For BN (zinc blende), the strain along [110] under uniaxial stress is varied until the isotopically pure lattice thermal conductivity at 300 K equals 1760.0 W/(m K) within 20.0 W/(m K). Each run uses PBEsol in VASP 6.6.1. Runs are possible only at the following settings: -3, -1.5, 0, +1.5 and +3 %.

A first calculation at -1.5 % gives 1972.1 W/(m K). The result exceeds the target, and one run gives no direction. The second run, at -3 %, yields 2024.6 W/(m K). Fitting a straight line to the last two results puts the target near +4.6 %. The run is made at +3 %, the nearest available setting, and gives 1588.8 W/(m K). The last two runs define a straight line that meets the target at about +0.6 %. At 0 %, the nearest setting available, the result is 1859.4 W/(m K). A straight line through the two latest results gives about +1.1 %. The nearest setting that can be used is +1.5 %. It gives 1756.9 W/(m K). This is within the tolerance of the target, and the search stops after five runs.